Using Quantum ESPRESSO with PBEsol, we search for the strain along [111] under uniaxial stress at which KMgH3 (cubic perovskite) has a mean nearest-neighbour distance of 2.1325 Å, to within 0.0008 Å. Runs can be done at -2.25, -1.5, -0.75 and 0 %, but not at any setting in between or beyond.

The search begins at 0 %, with a result of 2.1485 Å.
Physics helps here: stretching a crystal usually moves its atoms apart. As the current value is too high, we move to -0.75 %. The result is 2.1434 Å.
Drawing a straight line through the last two points puts the target near -2.35 %, so we run at -2.25 %, the closest setting available, and get 2.1320 Å.
This lies within the tolerance, and we stop here after three runs.